# Setting the minimum direct gap of MgO (rock salt) by varying the strain along [001] under uniaxial stress

Calculations with rev-vdW-DF2 in CP2K are used to find a strain along [001] under uniaxial stress for MgO (rock salt). At that setting, the minimum direct gap should equal 4.66 eV within 0.01 eV. Runs are possible at -1.6, -0.8, 0, +0.8 and +1.6 %, and at no other setting.

The first run, at 0 %, gives 4.60 eV. The value is too low, but one run gives no direction. A further run at -1.6 % is needed. It yields 4.66 eV. The result is close enough to 4.66 eV. The search is complete after two runs.